Here we have 9 films that contain germanium, and we look for one with a work function of 2.552 eV, within 0.090 eV. The work function is calculated for one candidate at a time with PBEsol in GPAW 26.7.0.

Each candidate's mean nearest-neighbour distance is known from earlier calculations, as shown in this table:

| candidate | crystal structure | film | mean nearest-neighbour distance (Å) |
|---|---|---|---|
| ZrGe(001) | rock salt | 21.6 Å | 2.680 |
| Ta3Si2Ge4(001) | C222 | 6.7 Å | 2.630 |
| GePb(11-20) | P3m1 | 7.8 Å | 2.781 |
| Ba3Ge2(100) | P4_32_12 | 9.4 Å | 2.990 |
| WSiGe(100) | I4mm | 9.8 Å | 2.591 |
| VWSi2Ge2(110) | P4/mmm | 6.8 Å | 2.531 |
| YAlGe(010) | Cmcm | 10.3 Å | 2.807 |
| BaMg2Ge2(100) | I4/mmm | 9.2 Å | 2.796 |
| Ta3Nb3Ge2C4(10-10) | – | 8 Å, Ge at the surface | 2.262 |

To choose well, we use what earlier results show for films that contain germanium, namely that a larger mean nearest-neighbour distance mostly comes with a smaller work function.

We begin with Ba3Ge2(100), and the result is 2.303 eV. We are below the target, which points to a smaller mean nearest-neighbour distance. The next candidate is YAlGe(010), with a mean nearest-neighbour distance of 2.807 Å, and it gives 2.547 eV. This crystal matches the target of 2.552 eV, so we are done after two runs.